Exercise: at which biaxial strain in the (001) plane does the mean nearest-neighbour distance of SnPb2SeS2 (I4/mmm) reach 2.8890 Å, within 0.0002 Å? We answer this with calculations using LDA in CP2K. Calculations are available only at -0.75, 0, +0.75 and +1.5 %.

The first setting is 0 %. The value there is 2.8867 Å. We have a value that is too low. It is known that stretching a crystal usually moves its atoms apart. This points to +1.5 % as the next setting. That run gives 2.8897 Å. Now the target is bracketed by 0 % and +1.5 %. A run at +0.75 % gives 2.8885 Å. The settings +0.75 % and +1.5 % are neighbours. The target 2.8890 Å lies between their results, but neither result is within the tolerance. The closest is +0.75 %, with 2.8885 Å. A straight line between the two results reaches the target at about +1.06 %.